Tuning SrGaSnH (P3m1) to a target band gap by way of the strain along [0001] under uniaxial stress

This search looks for the strain along [0001] under uniaxial stress that brings the band gap of SrGaSnH (P3m1) to 0.720 eV, within 0.010 eV, using r2SCAN in VASP. The settings open to us are limited to 0, +1.5, +3 and +4.5 %.

Run one is at +3 % and gives 0.679 eV.

Too low, with no direction known from one run. Second run at +1.5 %: 0.749 eV. The target of 0.720 eV is bracketed by +1.5 % and +3 %, adjacent settings whose results both fall outside the tolerance. The nearer one is +1.5 % (0.749 eV). By straight-line interpolation the target would be reached at about +2.1 %.